Calculations with PET-MAD-S 1.6 in UPET serve to find the strain along [001] under uniaxial stress that brings the density of Ba2LaCu3O7 (Pmmm) to 6.744 g/cm³, to within 0.006 g/cm³. Calculations are available only at -3, -2, -1 and 0 %, so the answer must be chosen from these settings.

Starting at -3 % gives 6.780 g/cm³. It is known that stretching a crystal usually lowers its density. The present value is too high, so the search moves to -2 % and obtains 6.742 g/cm³.

The target of 6.744 g/cm³ is thereby reached within the tolerance, after two runs in total. By interpolation, a value of precisely 6.744 g/cm³ is expected near -2.05 %.